A screen of crystals of space group Cmc2_1 for a target band gap

Candidates are calculated one after another until one has a band gap of 2.494 eV, within 0.200 eV. The pool holds 12 crystals of space group Cmc2_1. The method is HSE06@PBE in GPAW. Before these calculations, all structures were relaxed with r2SCAN.

The candidates and their known mean atomic masses are listed below.

```
candidate  mean atomic mass (u)
Cs2S3                        72
Ge2N2O                       38
Zn3SO2                       43
La3AlO6                      54
Ba2YInSe5                    97
Li2SiO3                      15
GeSnSe2                      87
AlGa2N3                      35
BaZnF4                       46
Zn2CdO3                      49
Zn2CdTe3                    104
AuSi2N3                      49
```

This search draws on earlier results for crystals of space group Cmc2_1. In those, the band gap was mostly smaller when the mean atomic mass was higher. The next candidate is chosen accordingly.

Candidate one is Ge2N2O. The calculated value is 4.327 eV. The value is too high. The search moves to a higher mean atomic mass. For La3AlO6, with 54 u, the result is 6.265 eV. The step to La3AlO6 went the wrong way. The rule of thumb does not always hold. The mean atomic mass is one factor among others. Since the value is too high, a candidate with a higher mean atomic mass is chosen. Ba2YInSe5 (97 u) gives 2.005 eV. The last two results, joined by a straight line, suggest a mean atomic mass of about 92 u. Among those left, GeSnSe2 (87 u) is closest, and it gives 0.509 eV. The calculation for GeSnSe2 did not bring the target closer. Clearly the mean atomic mass does not decide alone. The search continues. A result that is too low calls for a lower mean atomic mass. The candidate Cs2S3 has 72 u. It yields 2.405 eV. This crystal meets the target of 2.494 eV. The search ends here.